The question here is at which pressure the lattice parameter a of PtSiSnC (P3m1) reaches 3.180 Å, within 0.007 Å. I answered it with PBE calculations in the unnamed plane-wave code. Keep in mind that we can run it at 0, 3, 6, 9 and 12 GPa, and at no other setting.

I started at 6 GPa, which gave 3.242 Å.

The value so far is too high. Since pressure usually shortens the lattice parameters, the next setting belongs on the side that corrects this, so I tried 12 GPa, which gives 3.184 Å. This result is close enough to 3.180 Å, so no further runs are needed. The search took two runs in total.